Finding the biaxial strain in the (0001) plane at which TiCoGe (P-62m) reaches a target volume per atom

We want a volume per atom of 13.43 Å³ for TiCoGe (P-62m), within 0.01 Å³. The setting to change is the biaxial strain in the (0001) plane. All runs are PBEsol calculations in VASP. The available settings are -0.8, 0, +0.8 and +1.6 %. Runs at any other setting are not possible.

Our first calculation is at +0.8 %. It yields 13.35 Å³.

So far the result is too low. Because stretching a crystal usually gives it more volume, the next setting is +1.6 %. It gives 13.42 Å³.

That is within the tolerance, so the search stops here.